The question here is the biaxial strain in the (001) plane at which K2TaBr6 (Fm-3m) attains a volume per atom of 30.43 Å³, within 0.04 Å³, and it is answered by calculations with PBEsol in SIESTA. Runs could be performed at -1.5, -0.75, 0, +0.75 and +1.5 % and at no other settings.

A first calculation at -1.5 % gives 29.80 Å³. The value so far was too low. Since stretching a crystal usually gives it more volume, the next run moved to -0.75 %, which gave 30.02 Å³. By a linear estimate from the last two runs, the target lies at about +0.65 %. At +0.75 %, the nearest setting available, the value is 30.42 Å³. That result is within the tolerance, and no further runs were needed.